We want the shear strain between [110] and [001] at which the mean nearest-neighbour distance of Ag (fcc) reaches 2.8364 Å, within 0.0020 Å, and we find it with PBEsol calculations in the unnamed code. The runs are limited to 0, +1.5, +3 and +4.5 %, and nothing in between.

At 0 %, our first calculation gives 2.8656 Å. Starting at an end of the range, we get a value that is too high. That leaves one direction to search in. +1.5 % comes next and gives 2.8504 Å. Fitting a straight line to the last two results, we land at roughly +2.9 %. The closest setting is +3 %, and there we get 2.8353 Å. We are within the tolerance now, so we can stop. In total it takes three runs.